**In2TeSe (single layer): solving for the share of In replaced by Al at a wanted lattice parameter a**

For In2TeSe (single layer), I searched for the share of In replaced by Al that gives a lattice parameter a of 4.1674 Å within 0.0100 Å, using PBEsol in CP2K 2026.2. Only 0, 16.7, 50, 83.3 and 100 % can be run, and nothing in between.

I began at 50 % and got 4.0215 Å. Too low. With a single point the direction is unknown, so a second run at 83.3 %: 3.9642 Å. Wrong direction. Going to the other side, at 16.7 %, gives 4.1223 Å. That step went the right way but not far enough, so next is 0 %: 4.1731 Å. That is within the tolerance of the target, so the search stops here after four runs. For exactly 4.1674 Å, interpolation between the runs gives about 1.9 %.